The aim is to find the biaxial strain in the (001) plane at which SrSe (rock salt) has a mean nearest-neighbour distance of 3.038 Å, to within 0.006 Å. The runs use PET-OMat-S in UPET 0.3.1. We can only run the calculations at -3.6, -2.4, -1.2 and 0 %.

Run one is at -1.2 %. It gives 3.115 Å. Because stretching a crystal usually moves its atoms apart and the current value is too high, the next setting to try is -3.6 %. This yields 3.039 Å. The value lies within the tolerance of the target, so no further runs are needed.